Target: a volume per atom of 12.6 Å³, within 0.2 Å³, among 9 crystals that contain niobium. Candidates are calculated sequentially with MACE-MPA-0 in MACE.

The table below gives the known mean atomic mass of every candidate.

| candidate | structure | mean atomic mass (u) |
|---|---|---|
| NbNi4 | I4/m | 66 |
| Hf3NbO8 | P-4m2 | 63 |
| Nb2CO | R-3m | 53 |
| NbMoSi | P3m1 | 72 |
| Ti5NbO10 | Amm2 | 31 |
| Nb4AlGa3 | Pmmm | 76 |
| ZrNb2Pb3O9 | Pm | 70 |
| Zr4Nb2CN5 | P-3m1 | 53 |
| LaNbAlPbO6 | P4_2/mmc | 56 |

The choice of candidate is guided by earlier results for crystals that contain niobium: in these, the mean atomic mass and volume per atom mostly rise together, so a higher mean atomic mass points to a larger volume per atom. The first candidate is ZrNb2Pb3O9, with a calculated volume per atom of 14.6 Å³. Too high. The next choice is Nb2CO, whose mean atomic mass of 53 u is lower, and it yields 11.6 Å³. Drawing a straight line through the two most recent results points to a mean atomic mass near 59 u. We therefore try LaNbAlPbO6 (56 u) and obtain 12.5 Å³. The value is close enough to 12.6 Å³, so this is the crystal required.